## Selection from crystals that contain oxygen on the basis of mean nearest-neighbour distance

This memo sets out a search among 13 crystals that contain oxygen for a mean nearest-neighbour distance of 1.937 Å within 0.020 Å, calculating one candidate at a time with r2SCAN in VASP 6.6.1. The candidates and their known mean atomic masses are listed below.

| candidate | structure | mean atomic mass (u) |
|---|---|---|
| Zr2SnPb3O9 | Cm | 71.1 |
| Ba2HfTiO6 | Pmm2 | 59.7 |
| YAsO4 | I4_1/a | 38.0 |
| Hf5NO4 | R-3m | 97.0 |
| VO | Pm-3m | 33.5 |
| CaTeO4 | I4_1/a | 38.6 |
| LaClO | P4/nmm | 63.5 |
| Ba3PtO4 | I4/mmm | 83.9 |
| SrCd3O4 | Pm-3m | 61.1 |
| TaNbAg2O6 | R-3 | 58.6 |
| La3Al4BiO12 | Im-3m | 46.3 |
| SrZr2PbO6 | Pmm2 | 57.3 |
| MgHfO3 | P4mm | 50.2 |

In crystals that contain oxygen, earlier calculations show the mean nearest-neighbour distance tending to be larger when the mean atomic mass is higher. Candidates are chosen with this in mind.

YAsO4 was calculated first and gives 1.811 Å. The value falls short of the target. We therefore moved to La3Al4BiO12, whose mean atomic mass is higher at 46.3 u, and obtained 2.045 Å. The straight line through the two latest results meets the target at a mean atomic mass of about 42.5 u. Among the remaining crystals CaTeO4, with 38.6 u, is closest, and its result is 1.930 Å. This crystal fits the target, and the search stops here.